Which of the films with (010) faces that contain oxygen has the wanted ionisation energy?

Which of 10 films with (010) faces that contain oxygen has an ionisation energy of 5.88 eV, within 0.10 eV? We calculate the ionisation energy with PBEsol in CP2K 2026.2, one candidate at a time. Before these calculations, we relax the crystal structures with r2SCAN.

The next table collects the band gap for each candidate, as found in earlier calculations.

```
candidate        crystal structure    film  band gap (eV)
ScTaO4(010)                    P-1   5.1 Å           2.88
Na3In2CoO6(010)               C2/m  14.1 Å           0.53
NbVO5(010)                      Cm   5.5 Å           1.82
YNbO4(010)                    C2/c   5.5 Å           4.06
ZrHfO4(010)                     Pc  10.5 Å           4.04
MgHf2O5(010)                  Cmcm  10.3 Å           3.49
CsO(010)                      Immm   6.4 Å           0.74
KClO3(010)                  P2_1/m  11.2 Å           5.12
Nb2O5(010)                    Pmmn  12.9 Å           1.28
LiBO2(010)                  P2_1/c  10.9 Å           5.33
```

Earlier results on films with (010) faces that contain oxygen point to a trend: where the band gap is larger, the ionisation energy is mostly higher. This trend guides the choice. We start with NbVO5(010), whose ionisation energy comes out at 6.75 eV. That is too high, so we turn to a crystal with a smaller band gap: CsO(010), with 0.74 eV. It gives 1.84 eV. The last two results, on a straight line, place the target at a band gap near 1.63 eV. Nb2O5(010) lies closest with 1.28 eV and gives 5.89 eV. This is the crystal we are looking for, so the search stops here.